**The hunt through films that contain molybdenum for a given surface energy**

Which of 13 films that contain molybdenum has a surface energy of 1.585 J/m², within 0.070 J/m²? To find out, the surface energy is calculated with PBEsol in VASP, one candidate at a time. From earlier calculations, the mean nearest-neighbour distance of each candidate is already known:

| candidate | crystal structure | film | mean nearest-neighbour distance (Å) |
|---|---|---|---|
| NaMoO2(11-20) | R-3m | 8.5 Å | 2.1005 |
| MoP2(010) | Cmc2_1 | 22.3 Å | 2.2647 |
| TaWMo(010) | Fmm2 | 9.1 Å | 2.7090 |
| ZrMoN2(11-20) | P-6m2 | 6.0 Å | 2.0625 |
| Ir3Mo(111) | Cu3Au type | 11.1 Å | 2.6508 |
| W5Mo(010) | Cmmm | 4.5 Å | 2.5920 |
| Nb3Mo4(110) | C2/m | 8.7 Å | 2.6089 |
| Pt2Mo(010) | Immm | 5.9 Å | 2.7114 |
| NiRuMo(001) | C2/m | 12.0 Å | 2.5210 |
| Ti2Mo3(100) | C2/m | 19.0 Å | 2.6062 |
| VCo2MoSi2(100) | Pmn2_1 | 3.5 Å | 2.3242 |
| Nb3MoCN2(100) | I4mm | 10.9 Å | 2.0936 |
| TiTaMo2(010) | Imm2 | 4.4 Å | 2.5666 |

A pattern from earlier results for films that contain molybdenum helps here: those whose mean nearest-neighbour distance is larger mostly have a surface energy that is higher. The search starts with Pt2Mo(010), whose surface energy turns out to be 3.178 J/m². The value is above the target, so the next choice is NaMoO2(11-20), with a smaller mean nearest-neighbour distance of 2.1005 Å, and it gives 1.241 J/m². A linear estimate from the last two results points to a mean nearest-neighbour distance near 2.2090 Å. The closest remaining candidate is MoP2(010), with 2.2647 Å, and its result is 1.569 J/m². That matches the target of 1.585 J/m² within the tolerance, so the search ends with this crystal.